Task: search 10 crystals of space group P4/mmm for a density of 10.413 g/cm³ within 0.300 g/cm³, running optB88-vdW in CP2K for one candidate at a time.

Known beforehand is the mean atomic mass of every candidate:

| candidate | mean atomic mass (u) |
|---|---|
| Pb2SeS | 131.4 |
| InAu2Bi3 | 189.3 |
| Ba3HfSn2O9 | 64.8 |
| AlGaCo2 | 53.6 |
| MgO | 20.2 |
| Al2NiPt | 76.9 |
| HgPtTeSe | 150.6 |
| PtW | 189.5 |
| ZrTaPb2O6 | 78.3 |
| NbIr | 142.6 |

For crystals of space group P4/mmm, earlier results show that those with a higher mean atomic mass mostly have a higher density, so the choice follows mean atomic mass.

The search begins with PtW, giving 20.158 g/cm³. This is too high, so a crystal with a lower mean atomic mass comes next: Al2NiPt, with a mean atomic mass of 76.9 u. It gives 9.509 g/cm³. A straight line through the last two results puts the target at a mean atomic mass of about 86.5 u. Of the crystals left, ZrTaPb2O6 comes nearest (78.3 u), and it gives 9.133 g/cm³. ZrTaPb2O6 goes the wrong way, contrary to the rule of thumb. So mean atomic mass is not the whole story. We go on. Since the value is too low, Pb2SeS follows, its mean atomic mass being higher at 131.4 u. It yields 7.431 g/cm³. The value for Pb2SeS is further off than before, against the rule of thumb. Mean atomic mass is not all that matters, and the search continues. To bring the value up, we choose a higher mean atomic mass. HgPtTeSe has 150.6 u and gives 10.600 g/cm³. This is the one looked for. It agrees with 10.413 g/cm³ within the tolerance.